Which of 12 crystals that contain sulfur has a volume per atom of 23.9 Å³, within 0.3 Å³? The volume per atom is calculated with r2SCAN in VASP 6.6.1, one candidate at a time. The mean atomic mass is already known for each candidate and is listed below.

```
candidate    structure  mean atomic mass (u)
Ni3S2              R32                    48
Zn2TeS            P3m1                    73
Hf3Nb2S10       I4/mmm                    69
WSO2              Cmmm                    62
Na2Ag4S3          C2/m                    64
TlSbS3            Pnma                    84
ScAg2BiS4         P2/m                    75
Ti5S4             I4/m                    41
Cd2TeS              Cm                    96
Ge3TeSeS          P3m1                    76
Sn6SeS5          P-3m1                    79
Sr2Cu2SeSF2       P4mm                    56
```

Among crystals that contain sulfur, a higher mean atomic mass has in earlier results mostly gone with a larger volume per atom. The search makes use of this.

The first candidate is Ni3S2, whose volume per atom comes out as 13.1 Å³. The value lies below the target. The next candidate has a higher mean atomic mass: TlSbS3, at 84 u, which gives 24.9 Å³. A straight line through the last two results puts the target at a mean atomic mass of about 81 u. Of the candidates left, Sn6SeS5 comes nearest (79 u), and it gives 24.9 Å³. The value lies above the target. The next candidate has a lower mean atomic mass: Ge3TeSeS, at 76 u, which gives 24.1 Å³. This lies within the tolerance of the target, and the crystal is the one looked for. The search ends after four runs.